### Target minimum direct gap of Sc2AlN3 (C2/m) and the strain along [100] under uniaxial stress that yields it

The aim is to find the strain along [100] under uniaxial stress that brings the minimum direct gap of Sc2AlN3 (C2/m) to 0.798 eV, within 0.006 eV. We answer this with PBEsol in VASP. The available settings are limited to -4.5, -3, -1.5 and 0 %.

Our starting point is -3 %, with a result of 0.908 eV. The value exceeds the target. To find the direction, we run a second calculation at -1.5 %, which gives 0.843 eV. From a straight line through the two most recent runs, the target lies at roughly -0.5 %. At 0 %, the closest available setting, we find 0.801 eV. The search therefore ends after three runs, since the result falls within the tolerance.